**Finding a crystal with a target band gap among crystals that contain oxygen**

In this example we have 9 crystals that contain oxygen and want to find one whose band gap is 1.389 eV, within 0.100 eV. The band gap is calculated for one candidate at a time, using r2SCAN+D4 in VASP. Before these calculations, the crystal structures had already been relaxed with a different method, LDA. For each candidate the mean atomic mass is known in advance, as the following table shows.

```
candidate        mean atomic mass (u)
K2SeO (P6_3mc)                   43.3
MgZnO2 (P3m1)                    30.4
Cu3AgO2 (Cmce)                   55.1
Ag2SiTeO6 (R3)                   46.7
MgZnO2 (R-3m)                    30.4
SiO2 (P4_12_12)                  20.0
AlGaO3 (C2/m)                    28.9
Al2GaInO6 (Cm)                   33.5
MgZnO2 (Cm)                      30.4
```

Earlier work on crystals that contain oxygen shows a trend that helps here, since a higher mean atomic mass tends to come with a smaller band gap. Following this trend, we can pick the next candidate more sensibly.

1. To get started, we calculate MgZnO2 (R-3m) and obtain 3.635 eV.
2. The result is too high. Following our rule, we turn to K2SeO, which has a higher mean atomic mass of 43.3 u, and obtain 1.358 eV.

This crystal therefore meets the target of 1.389 eV within the tolerance, and the search stops after two runs.